The question is at which biaxial strain in the (001) plane the density of VCoSi (half-Heusler) reaches 5.80 g/cm³, within 0.01 g/cm³. I answered it with PBEsol calculations in VASP. I can only run the calculations at 0, +1, +2 and +3 %, so the answer has to come from one of those settings.

At +1 % the first calculation gives 5.87 g/cm³. So far the value is too high. We know that stretching a crystal usually lowers its density, so the next setting I tried was +3 %. It gave 5.73 g/cm³.

From a linear estimate on the last two runs, the target should be at about +2.0 %. I went with +2 %, the nearest option, and it gives 5.80 g/cm³. This is close enough to 5.80 g/cm³, so no further runs were needed.